The biaxial strain in the (11-20) plane is to be found at which Al5GaN6 (P31m) has a density of 3.74 g/cm³, within 0.01 g/cm³. Calculations are done with PBE in VASP. Runs are restricted to the settings -2, -1, 0, +1 and +2 %.

The search begins at 0 %, which gives 3.69 g/cm³.

So far the result is too low. It is known that stretching a crystal usually lowers its density. The next setting was therefore -2 %, which gave 3.80 g/cm³.

A linear estimate from the last two runs puts the target near -0.9 %. The closest setting available is -1 %, which gives 3.74 g/cm³.

With this, the target of 3.74 g/cm³ is matched within the tolerance. The search ends here.